Which of these 9 crystals with the cubic Laves structure has a Young's modulus of 151.8 GPa, within 5.0 GPa? We calculate the Young's modulus with MACE-MPA-0 in MACE 0.3.16, one candidate at a time. From earlier calculations we already know the mean nearest-neighbour distance of every candidate. These values are collected in the following table.

| candidate | mean nearest-neighbour distance (Å) |
|---|---|
| YZn2 | 2.8785 |
| SrAl2 | 3.0931 |
| KBi2 | 3.5882 |
| ThIr2 | 2.8825 |
| KAs2 | 3.1205 |
| HfZn2 | 2.7418 |
| KSb2 | 3.4352 |
| TiMo2 | 2.7558 |
| ZrZn2 | 2.7564 |

We can use what is known about crystals with the cubic Laves structure. In earlier results, those with a larger mean nearest-neighbour distance mostly had a lower Young's modulus, and we choose the next candidate accordingly.

We begin with SrAl2, which gives 84.1 GPa. That is too low, so we turn to a crystal with a smaller mean nearest-neighbour distance: HfZn2, with 2.7418 Å. It gives 150.2 GPa. That is within the tolerance, so this crystal is the one we wanted.